Let me now determine at which biaxial strain in the (0001) plane the in-plane stress of Sb (R-3m) equals -1.1 GPa to within 0.2 GPa. I calculate it with PBEsol, running the unnamed code. For this question I work with the settings -2, -1, +1 and +2 % only, because those are the ones at which a run can be done.

To start, I take +1 % and get 1.0 GPa.

Since the value is too high and more stretching needs more tensile stress, I shift to -1 %. The result there is -1.0 GPa.

This is close enough to the target of -1.1 GPa, and the search ends after two runs.